Which of 12 crystals of four elements has an effective electron mass of 0.323 mₑ, within 0.030 mₑ? We calculate the effective electron mass with r2SCAN+D3(BJ) in the unnamed plane-wave code, one candidate at a time. Each candidate's band gap has been calculated before. The values are listed below.

| candidate | structure | band gap (eV) |
|---|---|---|
| La2MgSiO6 | R-3 | 4.43 |
| LiH3CO3 | Pna2_1 | 5.86 |
| YSc2GaN4 | I4/mmm | 0.89 |
| Mg2Bi3SbO12 | Cmm2 | 0.41 |
| Zr3Hf4TiS16 | P-3m1 | 0.86 |
| AlGa2In3As6 | C2 | 0.70 |
| Bi3SbTe3Se3 | Cm | 0.41 |
| MgZnCdO3 | Cm | 1.09 |
| Cd2AsPSe6 | R3 | 1.48 |
| Sc2AlInN4 | Cm | 1.71 |
| GeSn3Se2S6 | P1 | 2.11 |
| Bi4Te2SeS3 | Pm | 1.29 |

In crystals of four elements, band gap and effective electron mass mostly rise together: a larger band gap goes with a larger effective electron mass. Earlier results show this, and we use it here.

1. We start with La2MgSiO6. The result is 0.832 mₑ.
2. Above the target. Next candidate: GeSn3Se2S6, with a smaller band gap of 2.11 eV. Result: 0.329 mₑ.

This is the crystal we wanted. It took two runs.